The aim is to identify, among 13 crystals of two elements, a crystal whose density is 15.150 g/cm³ within 0.400 g/cm³. Calculations with PBEsol in GPAW are performed on one candidate at a time. The table below gives the mean atomic mass, known in advance, for every candidate.

| candidate | structure | mean atomic mass (u) |
|---|---|---|
| RuSi2 | I4/mmm | 52.4 |
| TaRu | CsCl type | 141.0 |
| Ge2C | P3m1 | 52.4 |
| Hg2P3 | C2/m | 98.8 |
| VMo7 | P4/mmm | 90.3 |
| AgBi2 | I4/mmm | 175.3 |
| SiGe | R-3m | 50.4 |
| In2Se3 | R-3c | 93.3 |
| V2Ga5 | P4/mbm | 64.4 |
| Hg2Pt | P4/mmm | 198.8 |
| Si11Ge5 | Pm | 42.0 |
| Ti2C | Fd-3m | 35.9 |
| FeF2 | rutile | 31.3 |

Among crystals of two elements, previous calculations indicate that a higher mean atomic mass generally accompanies a higher density. The search is directed accordingly.

Starting with SiGe, the calculated density amounts to 3.898 g/cm³.

Because this value is below the target, the next calculation concerns Hg2Pt, whose mean atomic mass is higher, at 198.8 u. It returns 15.036 g/cm³.

Accordingly, this is the crystal sought, and no further candidates need to be examined.